Searching crystals that contain silicon for a wanted mean nearest-neighbour distance

Among 13 crystals that contain silicon, we want one whose mean nearest-neighbour distance is 2.5082 Å, within 0.0300 Å. The mean nearest-neighbour distance comes from r2SCAN calculations in VASP 6.6.1, one crystal at a time. For every candidate, the mean atomic mass is known in advance. Here it is.

| candidate | structure | mean atomic mass (u) |
|---|---|---|
| ZrRuSi | P-62m | 73 |
| Pd3PtSi2Ge2 | Cmc2_1 | 89 |
| WSiGe | C2/m | 95 |
| NbSiC2 | P6_3mc | 36 |
| ZrHf2SiO8 | P2 | 50 |
| SiGe3Pb2 | Cm | 110 |
| Si14GeSn | P-42m | 37 |
| VSi2 | Fddd | 36 |
| SiGe6Sn5 | P31m | 88 |
| Zr2TiPtSi4 | Pm | 67 |
| Si3Sn3N8 | P-6 | 39 |
| Nb3Co3Si2GeSn | Pm | 70 |
| Al3Co4Si | R3 | 43 |

For crystals that contain silicon, earlier results show that a higher mean atomic mass mostly goes with a larger mean nearest-neighbour distance. We use this to pick the next candidate.

Candidate 1 is ZrHf2SiO8. We get a mean nearest-neighbour distance of 1.9078 Å. This falls short. We try SiGe3Pb2, with a higher mean atomic mass of 110 u. It gives 2.5099 Å. The result for SiGe3Pb2 is 2.5099 Å. This is within the tolerance, so the search ends after two runs.